The transverse speed of sound of crystals that contain silver compared with a target value

A crystal with a transverse speed of sound of 1.790 km/s, to within 0.050 km/s, is to be found among 8 crystals that contain silver. Each candidate is calculated in turn with SevenNet-l3i5 in SevenNet.

Values of the mean nearest-neighbour distance from earlier calculations are given below for all candidates.

\begin{tabular}{lrr}
\hline
candidate & structure & mean nearest-neighbour distance (Å) \\
\hline
Co3Ni2Ag & P-3m1 & 2.4866 \\
TiAg3 & P6\_3/mmc & 2.8691 \\
Ag2Au6Sn & Imm2 & 2.9377 \\
CuAgGeS3 & Cm & 2.3033 \\
CoAgBi4 & P2\_1/c & 2.6593 \\
AlAgTeS & P1 & 2.4546 \\
Ni3Ag2AuSn2 & Pmm2 & 2.7137 \\
CdAg2SnS4 & Ama2 & 2.4846 \\
\hline
\end{tabular}

In the earlier results for crystals that contain silver, the transverse speed of sound was mostly lower for crystals whose mean nearest-neighbour distance is larger. This trend guided the order in which candidates were examined.

CdAg2SnS4 is calculated first. A transverse speed of sound of 1.676 km/s is obtained. A crystal with a smaller mean nearest-neighbour distance is required, as the last value is too low. AlAgTeS, whose mean nearest-neighbour distance is 2.4546 Å, yields 1.786 km/s. The target 1.790 km/s is thereby met, so this crystal was taken as the one looked for.